**Determination of the biaxial strain in the (0001) plane that sets the mean nearest-neighbour distance of Si6Ge (R3m)**

Target: a mean nearest-neighbour distance of 2.341 Å for Si6Ge (R3m), within 0.001 Å. Variable: biaxial strain in the (0001) plane. Method: LDA in SIESTA. Runs are possible only at the following settings: -1, 0, +1 and +2 %.

Run 1 is made at 0 %. Result: 2.350 Å. The current value is too high. Since stretching a crystal usually moves its atoms apart, the next run moves to -1 %, which gives 2.341 Å. With this result inside the tolerance of the target, the search is complete.